Task: among 11 crystals that contain zinc, find one with an effective electron mass of 0.09 mₑ (tolerance 0.01 mₑ). Method: PBE, in VASP 6.6.1, one candidate per run. Band gap of the candidates, from earlier calculations:

<table>
<tr><th>candidate</th><th>band gap (eV)</th></tr>
<tr><td>Zn4TeSe3 (Cm)</td><td>0.8</td></tr>
<tr><td>La2ZnO4 (Cmce)</td><td>2.2</td></tr>
<tr><td>Zn4GeSn3O12 (Cm)</td><td>1.5</td></tr>
<tr><td>Zn5GeO6 (P3m1)</td><td>0.4</td></tr>
<tr><td>Mg2ZnCd2Hg3Te8 (Cm)</td><td>0.4</td></tr>
<tr><td>ScZn3GaO6 (R3m)</td><td>1.1</td></tr>
<tr><td>Zn6TeSO4 (Cm)</td><td>0.9</td></tr>
<tr><td>MgZnCdS2O (Cmc2_1)</td><td>1.1</td></tr>
<tr><td>ScZn4InO7 (P6_3/mmc)</td><td>1.2</td></tr>
<tr><td>Mg3Zn3SeS5 (P3m1)</td><td>1.7</td></tr>
<tr><td>Zn4CdSeS4 (R3m)</td><td>0.7</td></tr>
</table>

In earlier results for crystals that contain zinc, the effective electron mass is mostly larger where the band gap is larger. This is used to select among the candidates.

For Mg2ZnCd2Hg3Te8, the first candidate, the effective electron mass is 0.04 mₑ. Since the last result is too low, the next candidate has a larger band gap: Zn4TeSe3, at 0.8 eV, giving 0.08 mₑ. This meets the target of 0.09 mₑ, so the search ends with this crystal.